The task was to set the pressure so that KBrO3 (R3m) had a lattice parameter a of 5.84 Å, within 0.01 Å. Calculations with r2SCAN in GPAW 26.7.0 answered it. Runs were possible only at 0, 1.5, 3 and 4.5 GPa.

First we tried 0 GPa. That gave 5.96 Å. Pressure usually shortens the lattice parameters. The value so far was too high, so this fixed the side to search. We ran 3 GPa and obtained 5.84 Å. The result was close enough to the target of 5.84 Å. The search ended after two runs.